# Finding the biaxial strain in the (0001) plane at which NaPd2 (P6_3/mmc) reaches a target density

Calculations with PBE in VASP 6.6.1 are used to find the biaxial strain in the (0001) plane at which the density of NaPd2 (P6_3/mmc) equals 7.019 g/cm³ to within 0.020 g/cm³. Only the settings -2.4, -1.2, 0, +1.2 and +2.4 % were available for the runs.

With 0 % as the first setting, the result is 7.127 g/cm³.

It is known that stretching a crystal usually lowers its density. With the present value too high, the next run therefore uses +1.2 %, which yields 7.013 g/cm³.

Since this result is close enough to the target of 7.019 g/cm³, the search ends.

Between the runs, interpolation places exactly 7.019 g/cm³ at about +1.14 %.